The aim is the share of As replaced by P at which Al4SbAs3 (Cm) has a density of 2.9 g/cm³, within 0.1 g/cm³. Runs with PBE in VASP are used to find it. Runs are available only at 0, 33.3, 66.7 and 100 %.

At 33.3 %, the first result is 3.5 g/cm³.

The value is above the target. To find the direction, a second run is made at 100 %, giving 2.9 g/cm³. This meets the target of 2.9 g/cm³ within the tolerance, and the search stops after two runs.